Biaxial strain in the (100) plane required for a target density in Ni3Sn4 (C2/m)

Calculations with PBEsol, carried out in VASP, were used to determine the biaxial strain in the (100) plane at which the density of Ni3Sn4 (C2/m) equals 9.01 g/cm³ within 0.01 g/cm³. Results exist for the settings -3, -2, -1 and 0 % only. Intermediate settings were not computed.

The first run, at -1 %, gives 8.93 g/cm³. As stretching a crystal usually lowers its density, and the value obtained so far was too low, the search continued with -3 %. The result was 9.09 g/cm³. A straight line through the last two runs reaches the target at about -2.0 %. The nearest available setting is -2 %, which gives 9.01 g/cm³. The search therefore ends, having required three runs in total.

All of the runs described in this section appear in the table below, ordered as they were performed.

```
strain (%)  density (g/cm³)
-1                     8.93
-3                     9.09
-2                     9.01
```